### Screening crystals of space group I-4m2 by elastic constant C44

Among 9 crystals of space group I-4m2, which one has an elastic constant C44 of 148.2 GPa (within 3.0 GPa)? We compute candidates singly with PBEsol in the unnamed plane-wave code.

We start from the volume per atom of the candidates, which earlier calculations provide and the following table shows.

| candidate | volume per atom (Å³) |
|---|---|
| Zn5Se2S3 | 20.427 |
| Al2CuAsSe2 | 21.797 |
| AlCuAu2 | 14.917 |
| AlCuRu2 | 12.998 |
| AlCuPt2 | 13.857 |
| AlCu2Pt | 12.857 |
| Zr2HfAlN4 | 11.052 |
| ZnCd4Te4Se | 31.619 |
| Nb4CN2 | 11.907 |

To choose candidates, we use a trend from earlier results: among crystals of space group I-4m2, a larger volume per atom mostly comes with a lower elastic constant C44. AlCuRu2 comes first. Its elastic constant C44 is 114.8 GPa. The value lies below the target, so the next candidate has a smaller volume per atom: Zr2HfAlN4 at 11.052 Å³, giving 146.7 GPa. That matches the target 148.2 GPa within the tolerance, and the search stops at this crystal after two runs.